Solution sheet: biaxial strain in the (0001) plane and the volume per atom of LiAlS2 (P3m1)

Task: find the biaxial strain in the (0001) plane at which LiAlS2 (P3m1) has a volume per atom of 19.45 Å³, within 0.07 Å³. The runs use PBEsol in Quantum ESPRESSO 7.5. The choice of setting is limited to -3, -1.5, 0, +1.5 and +3 %.

First run: +1.5 %. Result: 19.84 Å³. At this point the value is too high. The next setting follows from a known fact: stretching a crystal usually gives it more volume. So we take 0 %. This gives 19.48 Å³. This is within the tolerance. The search ends.